Finding the biaxial strain in its plane that gives PbIF (single layer) a chosen electron affinity

The task is to find the biaxial strain in its plane at which the electron affinity of PbIF (single layer) reaches 3.875 eV, within 0.010 eV. We answer this with HSE06 calculations in VASP. The geometries used here come from an earlier relaxation with PBE. The workflow can run calculations only at -1.5, -0.75, 0, +0.75 and +1.5 %.

The search begins with a run at 0 %, which gives 3.988 eV. The value is too high. With only one run we cannot tell the direction, so we try -0.75 % next and get 3.935 eV. From a straight line through the last two points, the target should lie near -1.60 %. The nearest setting we can use is -1.5 %, and it gives 3.879 eV. With that, the target is reached within the tolerance and the workflow stops.